At which share of O replaced by S does the volume per atom of CdO (rock salt) reach 20.136 Å³, within 0.400 Å³? This is determined here through r2SCAN calculations in the unnamed plane-wave code. Results can be obtained at 0, 25, 50, 75 and 100 %. Intermediate or additional settings are not available.

The search begins at 25 %, which gives 14.871 Å³. A second run is needed to find the direction, the first value being too low. It is made at 75 % and gives 18.586 Å³. The straight line through the previous two results meets the target at about 96 %. Taking the nearest available setting, 100 %, the value obtained is 20.273 Å³. This lies within the tolerance, and the search ends here.